Which of 11 crystals of space group R3m that contain phosphorus has an elastic constant C12 of 33 GPa, to within 1 GPa? To answer this, the elastic constant C12 is calculated for individual candidates in turn, using PET-MAD-S 1.6 in UPET.

The table below lists the mean nearest-neighbour distance of each candidate, as known from earlier calculations.

```
candidate,mean nearest-neighbour distance (Å)
In2AsP,2.5781
AlInB2P4,2.1185
AlB4P5,1.9998
GaIn4As3P2,2.5315
InBP2,2.1268
Al3GaInP5,2.3809
LaCuPCl,2.3082
In5Sb3P2,2.6628
InTlPN,2.3317
Al2GaInBP5,2.2730
Al3In2As3P2,2.4636
```

For crystals of space group R3m that contain phosphorus, earlier results indicate that the elastic constant C12 is mostly lower where the mean nearest-neighbour distance is larger. This trend is used to select the next candidate.

The first candidate is AlB4P5, whose elastic constant C12 comes out as 51 GPa.

To lower the result, the next crystal has a larger mean nearest-neighbour distance: Al3In2As3P2, at 2.4636 Å. Its calculation gives 43 GPa.

With the result too high, a candidate with a larger mean nearest-neighbour distance is selected, namely In5Sb3P2 at 2.6628 Å. It yields 33 GPa.

The crystal sought has thus been found after three runs.